At which pressure does the volume per atom of BaMoO4 (I4_1/a) come to 15.19 Å³, within 0.10 Å³? We answer this with PBEsol runs in GPAW. We can run the calculations only at 0, 3, 6 and 12 GPa.

At 3 GPa the calculation returns 15.75 Å³.

The current value is too high. Because pressure lowers the volume per atom, the search continues with 12 GPa and gets 14.29 Å³.

From the last two runs a straight line gives roughly 6.5 GPa. We take 6 GPa as the nearest setting. Result: 15.19 Å³.

This meets the target of 15.19 Å³, so no further runs are needed.

The following table collects the runs above in chronological order.

| pressure (GPa) | volume per atom (Å³) |
|---|---|
| 3 | 15.75 |
| 12 | 14.29 |
| 6 | 15.19 |